### Finding the share of In replaced by Sc that gives InN (zinc blende) a chosen density

SCAN+rVV10 calculations in VASP are used to find the share of In replaced by Sc at which the density of InN (zinc blende) equals 3.3 g/cm³ to within 0.2 g/cm³. Runs are available at 0, 25, 50, 75 and 100 % and at no other settings.

The first run, at 0 %, gives 6.9 g/cm³. With the first run at a limit of the range and its value too high, the remaining choices all lie on one side. The run at 25 % yields 6.1 g/cm³.

The result moved the right way but is still short of the target, so we go on to 75 %, which gives 4.3 g/cm³. The last step did not go far enough, although its direction was right. A run further along, at 100 %, yields 3.4 g/cm³. The result is close enough to the target of 3.3 g/cm³, and no further runs are needed.